A target minimum direct gap among crystals of space group P-3m1

Target: a minimum direct gap of 1.85 eV, within 0.06 eV, among 13 crystals of space group P-3m1. Candidates were calculated one by one with optB86b-vdW in VASP.

Earlier calculations give the volume per atom of each candidate:

| candidate | volume per atom (Å³) |
|---|---|
| WMoS4 | 17.93 |
| Sc2AlN3 | 10.36 |
| WMoSe4 | 20.55 |
| Mg3Sb2 | 26.18 |
| MoSeS | 19.20 |
| Li2InRhO4 | 12.70 |
| Sb2S3 | 24.76 |
| BeS | 15.73 |
| SiGe2 | 22.11 |
| Hf3Se2S4 | 22.96 |
| Sb2Te3 | 33.40 |
| WMoTe4 | 25.35 |
| Ge2Sb2Te5 | 30.12 |

The choice is guided by earlier results for crystals of space group P-3m1: in these, a larger volume per atom usually comes with a smaller minimum direct gap.

1. The first candidate is WMoSe4, with a minimum direct gap of 1.28 eV.
2. Too low. A smaller volume per atom should help, so WMoS4 (17.93 Å³) comes next, giving 1.50 eV.
3. A straight line through the last two results puts the target at a volume per atom of about 13.76 Å³. Of those left, Li2InRhO4 comes nearest (12.70 Å³), and it gives 0.43 eV.
4. Li2InRhO4 does not follow the rule of thumb: its result lies further from the target, so the volume per atom alone is not enough. We continued. Since the value falls short, we chose Sc2AlN3, with a smaller volume per atom of 10.36 Å³, and obtained 1.83 eV.

So this is the one, and the search is complete after four runs.